This experiment determines, with PET-MAD-S 1.6 in UPET, the strain along [0001] under uniaxial stress at which Hf4TiC2N3 (R3m) has a density within 0.01 g/cm³ of 11.82 g/cm³. The protocol allows calculations at -1.5, -0.75, 0, +0.75 and +1.5 % and at no intermediate or further settings.

Run 1, at +1.5 %, gives 11.76 g/cm³. The current result is too low. It is known that stretching a crystal usually lowers its density, so the search moves to 0 %, where the value is 11.86 g/cm³.

On a linear estimate the target lies at about +0.60 %. Of the settings available, +0.75 % is nearest. It gives 11.81 g/cm³. This meets the target of 11.82 g/cm³ within the tolerance, and the search stops here.